I looked for a crystal among 9 crystals that contain copper whose Debye temperature is 322.82 K, allowing 4.00 K either way, using PW91 in SIESTA on one candidate at a time.

For each candidate the table gives the known mean atomic mass.

\begin{tabular}{lrr}
\hline
candidate & structure & mean atomic mass (u) \\
\hline
Ta2Cu & P4/mmm & 141.82 \\
Cu3Pt & Cu3Au type & 96.43 \\
Cu3Pd & Cu3Au type & 74.26 \\
NiCu3 & Cu3Au type & 62.33 \\
FeCu & P4/mmm & 59.70 \\
CuAg5Sn2 & Pmm2 & 105.04 \\
Al2CuAg & Imm2 & 56.34 \\
ZrCu & CsCl type & 77.39 \\
Cu3Au & Cu3Au type & 96.90 \\
\hline
\end{tabular}

In earlier results for crystals that contain copper, the mean atomic mass and the Debye temperature mostly move in opposite directions, with a higher mean atomic mass usually meaning a lower Debye temperature. This guides my choice.

Starting with Al2CuAg, I obtain a Debye temperature of 333.30 K. To bring the value down I go to a higher mean atomic mass: NiCu3 at 62.33 u gives 354.97 K. Against the rule of thumb, NiCu3 takes the value further from the target. So the mean atomic mass is not the only factor, and the search continues. To bring the value down I go to a higher mean atomic mass: ZrCu at 77.39 u gives 264.10 K. The last two results define a straight line that reaches the target at a mean atomic mass of about 67.66 u. Of the candidates not yet calculated, Cu3Pd (74.26 u) is closest, and its result is 324.19 K. This is the crystal I was looking for.